The question is which of 10 crystals that contain magnesium has a minimum direct gap of 1.679 eV, within 0.200 eV. The minimum direct gap is calculated with GLLB-SC in GPAW, one candidate at a time. The crystal structures had been relaxed with PBEsol before these calculations. For each candidate, the mean atomic mass is already known. It is given below.

| candidate | mean atomic mass (u) |
|---|---|
| MgAl2S4 (spinel) | 30 |
| Mg2Zn3HgTe6 (P3m1) | 101 |
| Mg3ZnO4 (Pm-3m) | 25 |
| MgZr2PbS6 (Pmm2) | 61 |
| Mg3Zn3Se2S4 (Cm) | 46 |
| MgAlGaO4 (Imma) | 26 |
| MgZr2O5 (Cmcm) | 36 |
| CaMgTe2 (P3m1) | 80 |
| MgGeO2 (Amm2) | 32 |
| Mg3Sb2 (Pn-3m) | 63 |

Earlier results for crystals that contain magnesium show a trend. Those with a higher mean atomic mass mostly have a smaller minimum direct gap. This guides the choice of candidates. MgZr2PbS6 is calculated first. It gives 2.965 eV. Too high. The next pick is Mg3Sb2, whose mean atomic mass is higher, at 63 u. It gives 1.622 eV. This crystal matches the target of 1.679 eV. The search is complete after two runs.